The question is at which biaxial strain in the (0001) plane the maximum zone-centre phonon frequency without LO shift of HfS2 (CdI2 type) reaches 340.20 cm⁻¹, within 1.00 cm⁻¹. Calculations with PBE+D3(BJ) in VASP 6.6.1 answer it. Calculations are available only at -3.6, -2.4, -1.2 and 0 %.

Starting at −2.4 %, the result is 346.43 cm⁻¹.

This is too high, and a single run does not show which way to go, so a second run is made at −1.2 %. It gives 339.97 cm⁻¹.

This lies within the tolerance, and the search ends after two runs.